# Finding the biaxial strain in the (0001) plane that gives Si3GeSnC3 (P3m1) a desired density

At which biaxial strain in the (0001) plane does the density of Si3GeSnC3 (P3m1) come to 4.50 g/cm³, within 0.01 g/cm³? We settle this by calculations with GFN1-xTB in tblite. Calculations are available only at the following settings: -1, 0, +1 and +2 %.

At 0 %, the first run gives 4.57 g/cm³.

The value so far is too high. Since stretching a crystal usually lowers its density, the next setting to try is +1 %, which gives 4.50 g/cm³. With that, the target is met within the tolerance, and the search ends.